One by one, 10 crystals of space group Ima2 that contain nitrogen are calculated with PET-MAD-S 1.6 in UPET 0.3.1, with the goal of finding a lattice parameter a of 5.3443 Å within 0.0500 Å.

Each candidate's mean atomic mass, known beforehand, appears in the table below.

```
candidate  mean atomic mass (u)
MgZrN2                     35.9
ZrZnN2                     46.2
ZnSiN2                     30.4
ZnGeN2                     41.5
GeSnN2                     54.8
ZnSnN2                     53.0
ZrSnN2                     59.5
RbYCdN2                    63.0
B2PN                       16.7
GaInN2                     53.1
```

Earlier results give a useful pointer here: among crystals of space group Ima2 that contain nitrogen, those with a higher mean atomic mass tend, in most cases, to have a larger lattice parameter a as well.

A first calculation on MgZrN2 yields 5.8826 Å.

Since the value is too high, we move to a crystal with a lower mean atomic mass, namely ZnSiN2 at 30.4 u. Its result is 5.3172 Å.

With ZnSiN2 at 5.3172 Å, the target is met.